For ZnSiSb2 (P3m1), which strain along [0001] under uniaxial stress gives a volume per atom of 28.721 Å³ within 0.040 Å³? Calculations with PBE in VASP 6.6.1 decide. Given: calculations can be carried out at 0, +1.2, +2.4 and +3.6 % and at no intermediate or further setting.

First run, at 0 %: 28.633 Å³.

The value is too low. Given that stretching a crystal usually gives it more volume, the appropriate next setting is +1.2 %. The run with +1.2 % gives 28.848 Å³.

The target 28.721 Å³ falls between the results for 0 % and +1.2 %, which are adjacent settings. Both miss the tolerance. Closest: 0 %, at 28.633 Å³. A straight line between the two results crosses the target near +0.5 %.